The question is at which share of Na replaced by Mg the volume per atom of Na (hcp) reaches 22.67 Å³, within 0.50 Å³. Calculations with PBEsol in ABINIT answer it. Only the settings 16.7, 66.7, 83.3 and 100 % are available for runs.

Starting at 83.3 % gives a value of 23.93 Å³. The target is lower. With one run only, the way to go is unclear. The next run is at 66.7 %. It gives 25.60 Å³. A straight line through the last two runs reaches the target at about 96 %. The nearest available setting is 100 %. It gives 22.52 Å³. The result matches the target of 22.67 Å³ within the tolerance. The search stops after three runs.